At which pressure does the band gap of W2Mo2Se5S3 (P3m1) reach 0.72 eV, within 0.02 eV? I answer this with r2SCAN calculations in GPAW 26.7.0. Structures had been relaxed with PBE+D3(BJ) prior to these runs. The settings I can compute are limited to 0, 2, 4, 6 and 8 GPa.

At 2 GPa, the result is 0.59 eV. The value is below the target. To find the direction, I run a second point at 4 GPa, which gives 0.50 eV. Fitting a straight line to the last two runs, I expect the target near −0.9 GPa. The run at 0 GPa, the nearest option, gives 0.71 eV. This result lies within the tolerance of the target, and I stop after three runs.